Calculations with DD-RSH-CAM in the unnamed plane-wave code were performed for one candidate at a time, in order to identify among 9 crystals of two elements one whose minimum direct gap is 9.0 eV, within 0.3 eV. The geometries were taken from an earlier relaxation with r2SCAN. The mean atomic mass of each candidate is already known and is listed below.

```
candidate  structure  mean atomic mass (u)
SiO2          P3_221                 20.03
CdTe             R3m                120.00
BiO2            C2/c                 80.33
SiF3           Fm-3m                 21.27
GeF3           Fm-3m                 32.41
PbF3           Fm-3m                 66.05
SnF3           Fm-3m                 43.93
InSe            Pnnm                 96.90
AlSe            Pnnm                 52.98
```

The selection was guided by earlier results for crystals of two elements, in which a higher mean atomic mass is mostly accompanied by a smaller minimum direct gap.

First, AlSe was calculated, yielding a minimum direct gap of 2.7 eV.

Too low a result led to the choice of a crystal with a lower mean atomic mass, namely SiO2 (20.03 u), which yielded 11.2 eV.

By a linear estimate from the two latest results, the target corresponds to a mean atomic mass of about 28.56 u. The closest remaining candidate, GeF3 at 32.41 u, yielded 8.4 eV.

A straight line through the last two results places the target at a mean atomic mass of about 29.76 u. Of the remaining candidates, SiF3 comes nearest (21.27 u), and it gave 8.8 eV.

This crystal was therefore identified as the one sought, after four runs.